The task is to find which of 8 phosphorus-doped crystals that contain carbon has a maximum gap near the Fermi level of 0.971 eV, within 0.100 eV. The maximum gap near the Fermi level is calculated for one candidate at a time with PBEsol in GPAW 26.7.0.

For each candidate, the change in volume per atom is available from earlier work and is summarised here.

```
candidate  crystal structure                                                               defect  change in volume (%)
Al4C3                   R-3m  P-doped, +1.5% biaxial strain in the (0001) plane, cell of 28 atoms                   2.1
Al2CS                    R3m                                            P-doped, cell of 28 atoms                   3.1
Si6GeC5                   R3                                            P-doped, cell of 48 atoms                  -0.8
TiSiC2                  P3m1                                            P-doped, cell of 48 atoms                   2.1
C                    diamond                                            P-doped, cell of 32 atoms                   4.7
SiGe5C6                 P31m                                            P-doped, cell of 36 atoms                   3.3
NaCNO                    R3m                                            P-doped, cell of 32 atoms                   6.1
SiC                   P6_3mc                                            P-doped, cell of 32 atoms                   3.7
```

Previous results for phosphorus-doped crystals that contain carbon point to a common tendency, namely that a larger change in volume per atom mostly accompanies a larger maximum gap near the Fermi level. This informs the choice.

For P-doped SiGe5C6, the first candidate, the calculation gave 1.948 eV. The value lies above the target. The next calculation was for P-doped Al4C3, which has a smaller change in volume per atom (2.1 %), and the result was 1.052 eV. The result matches the target of 0.971 eV, so this is the crystal that was looked for. The search took two runs.